### Finding the biaxial strain in the (001) plane that gives Ca3PbF8 (Pm-3m) a chosen density

The question here is at which biaxial strain in the (001) plane the density of Ca3PbF8 (Pm-3m) reaches 4.610 g/cm³, to within 0.007 g/cm³. We answer it with PET-OMAD-S calculations in UPET. Only the settings -0.8, 0, +0.8 and +1.6 % are available for runs.

At -0.8 %, the first value obtained is 4.710 g/cm³. The current value is too high. It is known that stretching a crystal usually lowers its density, so +0.8 % is the sensible next step. The run at +0.8 % gives 4.614 g/cm³. That is within the tolerance, and the search is complete.